Choosing the share of Te replaced by S for a target mean nearest-neighbour distance in GeSnSb4Te8 (Cm)

For GeSnSb4Te8 (Cm), we search for the share of Te replaced by S that gives a mean nearest-neighbour distance of 2.7756 Å, with a tolerance of 0.0100 Å. The calculations use LDA in CP2K. The available settings are 0, 37.5, 50 and 75 %. Nothing in between can be computed.

We start at 75 % and get 2.6766 Å. The first run used the setting at one end of the range, and its result was too low. That leaves only the settings on one side, so the next run uses 37.5 %, which gives 2.7692 Å. This is within the tolerance of the target, so the search stops here.